# Data on CuSbSe2 (Pnma): volume per atom versus biaxial strain in the (010) plane

This section follows a search for the biaxial strain in the (010) plane that brings the volume per atom of CuSbSe2 (Pnma) to 24.10 Å³, with a tolerance of 0.04 Å³, based on PW91 runs in SIESTA. Runs are available at -3, -2, -1 and 0 % and at no other settings, which means the setting in question can only be one of these.

A first calculation at -1 % yields 24.35 Å³. It is known that stretching a crystal usually gives it more volume. With the current value too high, this pointed the search toward -2 %, and the run there gave 24.10 Å³. That is close enough to 24.10 Å³ to fall within the tolerance, and no further runs were needed.